**Search among crystals that contain nitrogen for a wanted Debye temperature**

Calculations with r2SCAN in the unnamed code were run one candidate at a time to find which of 14 crystals that contain nitrogen had a Debye temperature of 731 K, within 20 K.

The volume per atom of each candidate was already known from earlier calculations and is listed below.

```
candidate    structure  volume per atom (Å³)
YScN2           P4/mmm                 13.13
ZrTaN2           P-6m2                 11.23
TiTaCN          P4/mmm                 10.35
Ca6AuSiN2        Fm-3m                 22.08
Sc4GaN5           Immm                 11.02
Y3CuN            Pm-3m                 21.23
GaN        zinc blende                 11.37
Ca6SiGeN2        Fm-3m                 21.94
Zr3Ta5N8          Amm2                 11.07
In2AsN           P-4m2                 21.15
Ti2MoN3         I4/mmm                  9.68
Ga2InN3         P6_3mc                 12.73
NbN           wurtzite                 13.13
AlGa5N6             R3                 11.21
```

For crystals that contain nitrogen, earlier results had shown that the volume per atom and the Debye temperature mostly moved in opposite directions, with a larger volume per atom giving a lower Debye temperature. We relied on this when choosing.

The calculation for the first candidate, ZrTaN2, gave 586 K. Since the value was too low, the next candidate had a smaller volume per atom. This was Ti2MoN3, with a volume per atom of 9.68 Å³, and it gave 718 K. With this result close enough to 731 K, the search among the crystals was complete.